Candidates from 11 crystals that contain indium are calculated one by one with r2SCAN in VASP until one has a formation energy of -0.4239 eV/atom within 0.0700 eV/atom.

From earlier calculations, the candidates have the following mean nearest-neighbour distances.

| candidate | structure | mean nearest-neighbour distance (Å) |
|---|---|---|
| Al2In3Sb5 | Imm2 | 2.733 |
| In2Cu3Sb | Amm2 | 2.640 |
| Sc2Al3InCd3O12 | Cm | 1.980 |
| GaIn5P6 | P3m1 | 2.504 |
| Al3Ga2InAs6 | P31m | 2.469 |
| InPtSn | half-Heusler | 2.784 |
| In3P2N | P3m1 | 2.362 |
| Al3Ga2InN6 | P31m | 1.921 |
| Sc2In2Sb3F3 | C2 | 2.419 |
| AlGaIn2SbAs3 | Pmm2 | 2.548 |
| InCuAu2 | P-6m2 | 2.747 |

Among crystals that contain indium, a larger mean nearest-neighbour distance has mostly gone with a higher formation energy in earlier results. The choice is guided by this. The first candidate, Sc2In2Sb3F3, gives -1.7222 eV/atom. A larger mean nearest-neighbour distance should raise the result, so InCuAu2 (2.747 Å) is calculated next, giving 0.0265 eV/atom. A straight line through the last two points gives a mean nearest-neighbour distance of about 2.663 Å. We take In2Cu3Sb, whose mean nearest-neighbour distance of 2.640 Å is nearest among those left, and obtain 0.1490 eV/atom. Against the rule of thumb, In2Cu3Sb moved the result away from the target. The mean nearest-neighbour distance is evidently not the only factor, and the search goes on. A smaller mean nearest-neighbour distance should lower the result, so GaIn5P6 (2.504 Å) is calculated next, giving -0.3675 eV/atom. This crystal matches the target of -0.4239 eV/atom within tolerance and is the one sought, found after four runs.